Calculations with rigid-ion Morse, carried out in LAMMPS, are used to find the biaxial strain in the (0001) plane that brings the density of MgZnO2 (P3m1) to 4.40 g/cm³, within 0.01 g/cm³. The data cover the settings -3.6, -2.4, -1.2 and 0 % and no others.

At -3.6 %, the starting point, the result is 4.44 g/cm³. The value so far is too high. Since stretching a crystal usually lowers its density, the next setting is -1.2 %, on the side this points to. It gives 4.31 g/cm³.

The last two runs, joined by a straight line, point to roughly -2.9 %. -2.4 % is the closest setting available and yields 4.38 g/cm³. The target of 4.40 g/cm³ lies between the results for the neighbouring settings -3.6 % and -2.4 %, but neither result is within the tolerance. The closest is -2.4 %, with 4.38 g/cm³. A straight line between the two results reaches the target at about -2.8 %.